# CdCu2SnO4 (P-3m1): finding the biaxial strain in the (10-10) plane that gives a chosen volume per atom

For CdCu2SnO4 (P-3m1) I wanted the biaxial strain in the (10-10) plane at which the volume per atom reaches 14.416 Å³, within 0.009 Å³. I searched for it with PBEsol calculations in VASP. The settings are limited to -0.5, 0, +0.5 and +1 %, so any run has to use one of them.

I began with a run at 0 % and got 14.473 Å³.

The value so far is too high. Since stretching a crystal usually gives it more volume, I moved to -0.5 %, which gave 14.415 Å³. This run meets the target. The answer is -0.5 %, with 14.415 Å³, found in two runs.